### Choosing the pressure at which ScZnInO4 (R3m) attains a required density

For ScZnInO4 (R3m), which pressure gives a density of 5.751 g/cm³, within 0.020 g/cm³? We answer this with calculations in VASP 6.6.1, using LDA. A run may be requested at 0, 4, 8 and 12 GPa, but not at any other setting.

The first run, at 8 GPa, gives 5.857 g/cm³.

As things stand the result is too high. We know that pressure raises the density, and this points towards 0 GPa. That setting gives 5.608 g/cm³.

From the last two runs, a linear estimate places the target near 4.6 GPa. The run at 4 GPa, the nearest available, yields 5.737 g/cm³.

This is within the tolerance of the target, and the search is complete.

All of the runs set out above are collected in the following table, in the order in which they were made.

| pressure (GPa) | density (g/cm³) |
|---|---|
| 8 | 5.857 |
| 0 | 5.608 |
| 4 | 5.737 |